**Locating the share of In replaced by Al at which InO (I4/mmm) attains a required mean nearest-neighbour distance**

The aim here is to find the share of In replaced by Al for which InO (I4/mmm) has a mean nearest-neighbour distance of 1.977 Å, to within 0.010 Å. Calculations were carried out with VASP 6.6.1 at the B3PW91 level. Runs are available at 0, 25, 50, 75 and 100 % and at no other settings.

The first run, at 100 %, gives 1.919 Å. Since the first run was made at an extreme setting and the value obtained was too low, the remaining settings all lie on one side. Of these, 50 % is the next, and it gives 1.983 Å. This meets the target within the tolerance, and the search is therefore complete.